### Search among crystals that contain bismuth for a given effective electron mass

This search goes through 9 crystals that contain bismuth, one at a time, until one shows an effective electron mass of 0.21 mₑ within 0.02 mₑ. Method: r2SCAN+D3(BJ) in GPAW.

The candidates, with band gap as known from earlier calculations:

| candidate | band gap (eV) |
|---|---|
| AgBiF4 (R-3m) | 2.79 |
| BiTeCl (P6_3mc) | 1.49 |
| BiSbTe3 (C2/m) | 0.43 |
| Bi2TeS2 (R-3m) | 1.37 |
| Bi4I3Br (Cm) | 0.90 |
| Hg3Bi2S2Cl8 (C2/m) | 3.42 |
| BiSb3Te5Se (Cm) | 0.32 |
| BiI3 (R-3) | 2.74 |
| Bi6Te7Se2 (C2/m) | 0.74 |

The choice follows earlier results for crystals that contain bismuth: those with a larger band gap mostly have a larger effective electron mass as well. The search begins with BiSb3Te5Se, whose effective electron mass is 0.14 mₑ. Since the value is too low, BiSbTe3 is tried next for its larger band gap of 0.43 eV. It gives 0.12 mₑ. Contrary to the rule of thumb, BiSbTe3 moved away from the target, so the band gap is not all that matters. The search continues. To raise the result, the next crystal has a larger band gap: Bi6Te7Se2, at 0.74 eV. Its calculation gives 0.14 mₑ. Following a straight line through the last two results, a band gap of about 1.82 eV should fit. BiTeCl, with 1.49 eV, is the nearest remaining and gives 0.22 mₑ. The search ends here, with this crystal as the answer.